The question here is at which pressure the density of TiNiSi4 (P2/c) reaches 4.86 g/cm³, within 0.03 g/cm³. We answer it with MACE-MPA-0 calculations in MACE. The list of possible settings is short: 0, 2.5, 5 and 10 GPa. Nothing outside that list can be run.

A first run at 0 GPa gives 4.55 g/cm³. Here the physics tells us where to go: pressure raises the density. Our value is too low, so we step to 5 GPa and get 4.81 g/cm³. The last step helped but didn't go far enough. At 10 GPa, further along, we get 4.96 g/cm³. So the search ends without a setting that works. The results for 5 GPa and 10 GPa sit on either side of 4.86 g/cm³, and each is outside the tolerance. Of the two, 5 GPa comes closest, with 4.81 g/cm³. Drawing a straight line between them, we would reach the target at roughly 6.7 GPa.